Using MACE-MPA-0 in MACE 0.3.16, we searched for the biaxial strain in the (100) plane at which the mean nearest-neighbour distance of SrCaCu2Se4 (P4/mmm) came to 2.631 Å, within 0.001 Å. Because runs were possible at -2.25, -1.5, -0.75 and 0 % only, the search was restricted to this set of settings.

The search began at 0 %, with a result of 2.638 Å. At this point the value was too high. From physics, stretching a crystal usually moves its atoms apart. Following this, -0.75 % was run next and gave 2.630 Å. With 2.630 Å at -0.75 %, the target was met after two runs. From an interpolation between the runs, exactly 2.631 Å would be reached at about -0.656 %.